Which of these 15 crystals of space group Pm reaches a minimum direct gap of 0.60 eV, within 0.03 eV? We find out by running LDA (VWN) in FLEUR on one candidate after another. For the structures, we relied on a prior relaxation with rev-vdW-DF2. We start from the known mean atomic mass of each candidate:

```
candidate   mean atomic mass (u)
Ge3SnTeSe3                 87.64
Ge4Te2SeS                  82.09
Ge8Se7S                    72.87
W2SeS3                     90.47
Mo4Te5SeS2                 97.07
Ge4TeSe2S                  76.02
Ge3SnSe4                   81.56
Mg2CdSnO4                  42.97
Ge4TeSeS2                  70.15
Ge4SeS3                    58.21
Sn4SeS3                    81.25
Ge7SnSe6S2                 72.82
Pb4TeSe2S                 143.30
Pb4TeSeS2                 137.44
Ge4Se3S                    69.94
```

Among crystals of space group Pm, a higher mean atomic mass mostly goes with a smaller minimum direct gap, according to earlier results. That helps us pick the next candidate.

The first candidate, Ge3SnTeSe3, comes out at 0.49 eV. The value is too low. Going to a lower mean atomic mass, the next candidate is Ge4TeSe2S at 76.02 u, giving 0.70 eV. A linear estimate from the last two results points to a mean atomic mass of roughly 81.55 u. The closest remaining candidate is Ge3SnSe4, at 81.56 u, which gives 0.75 eV. Ge3SnSe4 does not follow the rule of thumb, as its result lies further from the target. So the mean atomic mass alone does not settle it, and we continue. Since the result is above the target, we pick Ge4Te2SeS, with a higher mean atomic mass of 82.09 u. Result: 0.59 eV. That matches 0.60 eV within the tolerance, so this crystal is our answer.